**Selecting crystals that contain oxygen by band gap**

Among 11 crystals that contain oxygen, the one sought has a band gap of 2.801 eV, allowing 0.200 eV. Its band gap is obtained candidate by candidate with PBE+D3(BJ) in CP2K.

Earlier calculations give the mean nearest-neighbour distance of each candidate, as listed below.

| candidate | structure | mean nearest-neighbour distance (Å) |
|---|---|---|
| As2Te2O | P4/nmm | 2.5028 |
| Sr3SnO | Pm-3m | 2.7748 |
| SrCaSnPbO6 | Cm | 2.1621 |
| Na3PN2O6 | Imm2 | 1.6222 |
| MgCdSn2O6 | R3 | 2.0879 |
| KNa2CuO2 | I4mm | 2.1311 |
| GaInO3 | R-3 | 2.0063 |
| LiBO2 | P3m1 | 1.5184 |
| Mg3ZnO4 | P4/mmm | 2.1181 |
| CaH2O2 | P-3m1 | 1.2560 |
| MgO | Pm-3n | 1.9997 |

Earlier results for crystals that contain oxygen show that those with a larger mean nearest-neighbour distance mostly have a smaller band gap. This guides the choice among the candidates.

The first candidate is KNa2CuO2, with a band gap of 1.715 eV.

Since the result falls short of the target, MgO follows, its mean nearest-neighbour distance being smaller at 1.9997 Å. The result is 2.830 eV.

The search ends here, since this crystal meets the target of 2.801 eV.